# Which strain along [1-100] under uniaxial stress gives the wanted volume per atom for AlGa2BAs4 (P3m1)

Question: at which strain along [1-100] under uniaxial stress does the volume per atom of AlGa2BAs4 (P3m1) come to 20.495 Å³, within 0.020 Å³? I answer it with GFN1-xTB calculations in tblite 0.8.0. My choice is limited to -4.5, -3, -1.5 and 0 %.

The first run, at 0 %, gives 20.609 Å³. Current result: too high. Because stretching a crystal usually gives it more volume, the next setting is -3 %. It gives 20.350 Å³. A linear estimate gives about -1.3 %. I take -1.5 %, the nearest setting, and get 20.482 Å³. This is close enough to 20.495 Å³. The search ends after three runs.